Calculations with PBEsol in SIESTA 5.4.2, performed for one candidate at a time, were used to find which of 12 crystals that contain calcium has a degree of spin polarisation near the Fermi level of 50.4 %, within 3.0 %.

Earlier calculations provide the mean nearest-neighbour distance for every candidate, as given below.

| candidate | mean nearest-neighbour distance (Å) |
|---|---|
| Ca2NbFeO6 (P4/mmm) | 2.0500 |
| CaNi5 (P6/mmm) | 2.4557 |
| SrCaCr2O5 (Pmmm) | 2.0341 |
| Ca2FeCl2O2 (I4/mmm) | 2.2946 |
| CaMn2CdBi4 (Pmm2) | 2.9861 |
| CaRuSO2 (P4/mmm) | 2.1893 |
| SrCaMn2O5 (Pmmm) | 2.0353 |
| CaCoO2 (P4/mmm) | 2.0274 |
| CaY2CrO6 (R-3) | 2.0123 |
| SrCaMn2Bi4 (P4mm) | 3.0497 |
| SrCaCo2O5 (Pmmm) | 1.9868 |
| Ca2CoCl2O2 (I4/mmm) | 2.2771 |

Guided by earlier results for crystals that contain calcium, candidates were chosen on the basis that a larger mean nearest-neighbour distance mostly goes with a lower degree of spin polarisation near the Fermi level among them.

Starting with SrCaCr2O5, we obtain a degree of spin polarisation near the Fermi level of 89.6 %. Being too high, the value calls for a larger mean nearest-neighbour distance. For Ca2FeCl2O2, with 2.2946 Å, the result is 65.3 %. From the last two results, a straight line meets the target at a mean nearest-neighbour distance of roughly 2.4543 Å. Among those left, CaNi5 is nearest with 2.4557 Å, and its result is 48.7 %. This crystal is therefore the one sought, and the search ended after three runs.